The biaxial strain in the (0001) plane is sought at which Ti3Ir3Si2Ge (P-6) has a density of states near the Fermi level of 0.86 states/eV per atom, with a tolerance of 0.01 states/eV per atom. Calculations with PBE in CP2K decide the question. Before the calculations reported here, each structure was relaxed using PBEsol. The set of permitted settings is restricted to -2, -1, 0, +1 and +2 %.

The first run, at 0 %, gives 0.71 states/eV per atom.
The value falls short of the target, and the direction of the dependence is not yet known. A second run at -1 % gives 0.65 states/eV per atom.
The linear estimate based on the last two runs is +2.5 %. At +2 %, the nearest setting available, the result is 0.86 states/eV per atom.
The tolerance is met, and no further runs are needed. The search took three runs.

A complete record of the runs, in the order carried out, is given below.

| strain (%) | DOS within 0.2 eV of the Fermi level (states/eV per atom) |
|---|---|
| 0 | 0.71 |
| -1 | 0.65 |
| 2 | 0.86 |